At what share of Pd replaced by Au is the Young's modulus of Pd (fcc) equal to 96 GPa, within 3 GPa? EAM calculations in LAMMPS 22 Jul 2025 give the answer. The available settings are 0, 25, 50, 75 and 100 %, and no others can be run.

The first run, at 50 %, gives 106 GPa. The value is above the target. With one run the direction is unknown, so a second run follows at 25 %. It gives 116 GPa.

The last two results, joined by a straight line, hit the target at about 75 %. A run at 75 %, the nearest setting, gives 95 GPa. This meets the target of 96 GPa within the tolerance, and the search ends after three runs.